Candidates among crystals of the CdI2 type for a set phonon-limited resistivity at 300 K

Among 14 crystals of the CdI2 type, we look for one with a phonon-limited resistivity at 300 K of 14.65 μΩ cm ± 1.00 μΩ cm. Candidates are calculated one by one with r2SCAN in the unnamed code.

Earlier calculations give the Drude plasma energy of each candidate:

```
candidate  Drude plasma energy (eV)
Na2F                           3.96
Ti2O                           3.80
Nb2C                           3.10
CaSi2                          2.96
Ta2C                           3.81
SiTe2                          3.48
Cu2Rh                          6.80
TiW2                           5.80
TaW2                           7.17
BaSi2                          3.47
Ta2Si                          4.18
TiMo2                          5.97
CoTe2                          4.46
SrSi2                          2.93
```

The choice follows a trend from earlier results for crystals of the CdI2 type: where the Drude plasma energy is higher, the phonon-limited resistivity at 300 K is mostly lower.

1. The first calculation, for Na2F, gives a phonon-limited resistivity at 300 K of 4.96 μΩ cm.
2. This is too low, so the next candidate has a lower Drude plasma energy: BaSi2, at 3.47 eV. It gives 32.67 μΩ cm.
3. Drawing a straight line through the last two points gives a Drude plasma energy of about 3.79 eV for the target. Ti2O, with 3.80 eV, is the nearest remaining candidate and gives 19.68 μΩ cm.
4. By a linear estimate, the target corresponds to a Drude plasma energy of about 3.93 eV. The next candidate is Ta2C, nearest at 3.81 eV, which gives 14.00 μΩ cm.

This crystal is the match, and the search concludes.